## Finding a target mean nearest-neighbour distance among crystals of space group C2

Among 14 crystals of space group C2, we want one whose mean nearest-neighbour distance is 2.2579 Å, within 0.0300 Å. The mean nearest-neighbour distance is calculated for each candidate in turn, with SevenNet-l3i5 in SevenNet 0.13.0.

We already have the mean atomic mass for all candidates, as shown in the table.

<table>
<tr><th>candidate</th><th>mean atomic mass (u)</th></tr>
<tr><td>CdAu10Sn</td><td>183.4</td></tr>
<tr><td>Si5Ge6Sn</td><td>57.9</td></tr>
<tr><td>Zn4Si3GeAs8</td><td>63.6</td></tr>
<tr><td>Sc4Se2SO3</td><td>41.8</td></tr>
<tr><td>Al10Ga2C3</td><td>29.7</td></tr>
<tr><td>SiGe4Sn</td><td>72.9</td></tr>
<tr><td>Mg2SiSnN4</td><td>31.4</td></tr>
<tr><td>MgHfTa2O8</td><td>57.7</td></tr>
<tr><td>In2CdTe2Se2</td><td>107.9</td></tr>
<tr><td>Sc4SeS2O3</td><td>37.1</td></tr>
<tr><td>MgSi2SnO7</td><td>28.3</td></tr>
<tr><td>Ga3In5P8</td><td>64.4</td></tr>
<tr><td>Ga2In3Sb5</td><td>109.3</td></tr>
<tr><td>Nb4AsP3</td><td>67.4</td></tr>
</table>

Among crystals of space group C2, those with a higher mean atomic mass mostly have a larger mean nearest-neighbour distance as well, judging by earlier results. That shapes which candidate we try.

Our first run is on Zn4Si3GeAs8, which gives 2.3981 Å.

The result is above target, so a lower mean atomic mass is called for. Sc4Se2SO3 has 41.8 u and comes out at 2.2612 Å.

This is the crystal we were looking for, so the search stops after two runs.